# A target effective electron mass among crystals of three elements

This record follows a search through 12 crystals of three elements for an effective electron mass of 0.842 mₑ, within 0.040 mₑ. Each candidate is calculated in turn with AM05, using SIESTA 5.4.2.

The minimum direct gap of each candidate is known from earlier calculations and is listed below.

| candidate | minimum direct gap (eV) |
|---|---|
| Zn4CdO5 (I-4m2) | 0.500 |
| Al2In3N5 (I-4m2) | 0.591 |
| ZrHfO4 (R-3m) | 3.591 |
| BaSb2O6 (P-31m) | 2.945 |
| AlInP2 (P-4m2) | 1.419 |
| La5ScO9 (P3m1) | 3.306 |
| Cd2SeS (P-4m2) | 0.938 |
| Li6AsP (P-6m2) | 1.933 |
| Li8SeS3 (Pm-3m) | 3.096 |
| CdSb2O6 (P-31m) | 1.330 |
| CuScO2 (P6_3/mmc) | 2.452 |
| K2BrCl (R-3m) | 4.649 |

Earlier results for crystals of three elements show that those with a larger minimum direct gap mostly have a larger effective electron mass. This guides the choice of the next candidate. First we calculate AlInP2, which gives 0.261 mₑ. Since the value falls short of the target, BaSb2O6 was taken next because of its larger minimum direct gap of 2.945 eV. The result is 0.430 mₑ. Too low. Moving to a larger minimum direct gap, the search takes ZrHfO4, at 3.591 eV, which returns 0.828 mₑ. The search therefore ends with this crystal.